**In4SbAsP2 (Pm): finding the share of In replaced by Al that gives a chosen lattice parameter a**

For In4SbAsP2 (Pm), the aim is a lattice parameter a of 6.9741 Å within 0.0200 Å. The share of In replaced by Al is varied, and each setting is calculated with PBEsol in VASP. We were able to run the calculations at 0, 25, 62.5, 87.5 and 100 %, and at no other settings.

We begin at 87.5 %, which yields 7.0423 Å. Because the value lies above the target and the direction is not yet known, we add a run at 62.5 %. It yields 7.1581 Å. The last step went the wrong way, so the next run is at 100 %, on the other side. It gives 6.9756 Å. This lies within the tolerance, which completes the search.